Longitudinal speed of sound of SiGe (zinc blende) as a function of share of Ge replaced by C

At which share of Ge replaced by C does the longitudinal speed of sound of SiGe (zinc blende) reach 5.91 km/s, within 0.01 km/s? This is determined by calculations with SevenNet-l3i5 in SevenNet 0.13.0. No settings other than 0, 25, 50, 75 and 100 % were considered in the calculations.

First, a run at 0 % is performed, giving 5.88 km/s. The extreme setting used first gave too low a value. Consequently, only the settings on one side were left to be tried, and the run with 50 % followed, yielding 6.69 km/s. Since the target falls between the results at 0 % and 50 %, the next run is made at 25 %, between the two. It yields 5.91 km/s. This value lies within the tolerance, so the search was concluded after three runs.

The following table lists every run described above, in the order of execution.

```
share replaced (%)  longitudinal speed of sound (km/s)
0                                                 5.88
50                                                6.69
25                                                5.91
```